Candidates from crystals of two elements with a target density

Among 12 crystals of two elements, a density of 1.9 g/cm³ (tolerance 0.3 g/cm³) is sought. Each candidate is calculated in turn with PBE using the unnamed plane-wave code. Known values of mean atomic mass for the candidates:

| candidate | structure | mean atomic mass (u) |
|---|---|---|
| Li2O | antifluorite | 9.96 |
| Na2Pb7 | P-3m1 | 166.26 |
| CuO | P4_2/mmc | 39.77 |
| Ta3Mo | Fm-3m | 159.70 |
| Li2Se | antifluorite | 30.95 |
| Ta3Te2 | Aem2 | 159.61 |
| NdSe | rock salt | 111.61 |
| NbFe2 | P6_3/mmc | 68.20 |
| SiSn | wurtzite | 73.40 |
| MnO2 | P4_2nm | 28.98 |
| HfS2 | P2_1/c | 80.87 |
| Cd4Pd3 | C2/m | 109.84 |

In earlier results for crystals of two elements, the density is mostly higher when the mean atomic mass is higher. This is used to choose the next candidate. The search starts with SiSn, which gives 4.4 g/cm³. The result exceeds the target. Next is a crystal with a lower mean atomic mass, Li2Se (30.95 u), which gives 2.8 g/cm³. Since the value is above the target, a candidate with a lower mean atomic mass follows: Li2O, at 9.96 u. Result: 2.0 g/cm³. This crystal meets the criterion, so no further candidates are checked.